Goal: a band gap of 0.81 eV, within 0.03 eV, among 9 crystals that contain germanium. Method: HSE12s in VASP 6.6.1, applied to one candidate after another. The geometries come from an earlier relaxation with r2SCAN. Each candidate's mean atomic mass is known in advance, as follows:

\begin{tabular}{lrr}
\hline
candidate & structure & mean atomic mass (u) \\
\hline
Hg2GeSnP4 & I-4 & 89.6 \\
GeBi2Te2Se2 & R-3m & 129.1 \\
Cu4Hg2GePbSe2S6 & Cm & 80.3 \\
CoGe2 & fluorite & 68.1 \\
ZnCu2GeTe4 & Ama2 & 96.9 \\
SiGe & zinc blende & 50.4 \\
Si7Ge9 & P3m1 & 53.1 \\
ZnCu2GeTe4 & I-4 & 96.9 \\
TaGe & zinc blende & 126.8 \\
\hline
\end{tabular}

We know something from earlier results. In crystals that contain germanium, the band gap is mostly smaller when the mean atomic mass is higher. The search uses this.

The search begins with ZnCu2GeTe4 (Ama2), which gives 0.00 eV. Too low. The next choice is SiGe, whose mean atomic mass is lower, at 50.4 u. Its result is 1.08 eV. The linear estimate from the last two results is a mean atomic mass of about 62.0 u. Among the remaining candidates, CoGe2 is nearest, with 68.1 u. The result is 0.00 eV. Linear estimate from the last two results: mean atomic mass about 54.8 u. Closest remaining candidate Si7Ge9 (53.1 u) gives 0.82 eV. This is the crystal we were looking for. Its result matches the target, 0.81 eV.